Here the question is which of 14 crystals of space group C2/m reaches a density of 7.56 g/cm³, give or take 0.50 g/cm³. The density is computed for one candidate at a time, with PBEsol in GPAW. Each candidate is listed with its mean atomic mass, which is known beforehand.

| candidate | mean atomic mass (u) |
|---|---|
| HgMo4Pb | 131.93 |
| Pt2W3Si4 | 117.11 |
| Re2W5 | 184.52 |
| Hf4ZnSn | 149.68 |
| In2P3 | 64.51 |
| ZrTiC2 | 40.78 |
| Si3Ge | 39.22 |
| MgSb2O6 | 40.42 |
| BaScGa8 | 74.01 |
| Rb2K2Al3GaH16 | 17.33 |
| Nb2W3 | 147.47 |
| Al3Ir | 68.29 |
| TiAl6W | 49.20 |
| BiAs6 | 94.07 |

The choice is guided by earlier results for crystals of space group C2/m, in which a higher mean atomic mass mostly goes with a higher density. Starting with Re2W5, we obtain 19.90 g/cm³. The value is too high. In2P3, whose mean atomic mass is lower at 64.51 u, comes next and gives 4.74 g/cm³. A linear estimate from the last two results places the target near a mean atomic mass of 86.83 u. The nearest remaining candidate is BiAs6 (94.07 u), which yields 7.31 g/cm³. That is within the tolerance, so the search ends with this crystal.